For MoTeO6 (P4/mbm), we want a density of 5.622 g/cm³ (within 0.030 g/cm³) and ask which pressure gives it. Calculations with r2SCAN in VASP were used to find out. The calculations could be done at 0, 5, 10, 15 and 20 GPa only.

The run at 10 GPa comes out at 5.493 g/cm³. Since pressure raises the density and our value was too low, it made sense to try 20 GPa next. That run gave 5.742 g/cm³. A linear estimate based on the last two runs gives about 15.2 GPa. We ran 15 GPa, as close to that as possible, and obtained 5.624 g/cm³. That is within the tolerance, so the search stops here.